This section seeks the biaxial strain in the (100) plane that brings the in-plane stress of Ba2HfTiO6 (P4/mmm) to 2.7 GPa, within 0.6 GPa. The calculations are done with r2SCAN in the unnamed code. Within this work, runs are possible at -1.6, -0.8, +0.8 and +1.6 % and at no other settings.

Starting at +1.6 %, the calculation gives 5.5 GPa.

It is known that more stretching needs more tensile stress. With the present value too high, the next run therefore uses −0.8 %, which yields −3.0 GPa.

According to a linear estimate from the last two runs, the target lies near +0.81 %. The closest available setting, +0.8 %, gives 2.8 GPa.

Since this result is close enough to the target of 2.7 GPa, the search ends.